**Crystals that contain tungsten: selection by formation energy**

The 11 crystals that contain tungsten considered here are calculated one at a time with PBEsol in the unnamed code, until one gives a formation energy of -2.42 eV/atom within 0.10 eV/atom.

Values of the mean nearest-neighbour distance from earlier calculations are given for each candidate in the table below.

| candidate | mean nearest-neighbour distance (Å) |
|---|---|
| NbW8 (I4/mmm) | 2.72 |
| V3WSi2C2 (P3m1) | 2.16 |
| HfTi2WO8 (Pmm2) | 1.88 |
| ZrTaW (Imma) | 2.82 |
| TaNbW2 (Cmm2) | 2.73 |
| W2SiGe (Cmmm) | 2.54 |
| WMo2Si6 (C222) | 2.55 |
| RbWO3 (cubic perovskite) | 2.14 |
| TiW2 (Fmmm) | 2.71 |
| Ti3Al2W (P4/mmm) | 2.72 |
| Sr2CdWO6 (Pmmn) | 2.07 |

Earlier results for crystals that contain tungsten show that those with a larger mean nearest-neighbour distance mostly have a higher formation energy. This guides the choice of candidate. The first candidate is Ti3Al2W, with a formation energy of -0.31 eV/atom. The result exceeds the target. The next candidate is therefore Sr2CdWO6, whose mean nearest-neighbour distance is smaller at 2.07 Å, and it yields -2.39 eV/atom. As the value meets the target of -2.42 eV/atom within the tolerance, the search ends with this crystal.